Let's find the pressure at which the lattice parameter b of B5As3N2 (Imm2) hits 15.20 Å, within 0.02 Å. We use GPAW with PBE for each run. Keep in mind that runs are possible only at 0, 4, 8, 12 and 16 GPa, and at no other setting.

First we try 0 GPa. The result is 15.29 Å. The value so far is too high. We know that pressure usually shortens the lattice parameters, so the next setting should be on the side this points to. That is 4 GPa, and it gives 15.19 Å. This result is close enough to the target of 15.20 Å, which ends the search.